Task for InSe (single layer): tune the biaxial strain in its plane until the minimum direct gap hits 2.189 eV, within 0.010 eV. All runs use HSE06 in VASP. Before these calculations, another method, PBE, relaxes the crystal structures. The only settings we can calculate are -0.5, 0, +0.5 and +1 %.

We begin with 0 %, which yields 2.282 eV. Too high so far, and the direction is unclear from a single run. We add a run at +1 %: 2.094 eV. A straight line through the last two runs reaches the target at about +0.49 %. The nearest available setting is +0.5 %, and it gives 2.187 eV. This is within the tolerance, so the search stops here.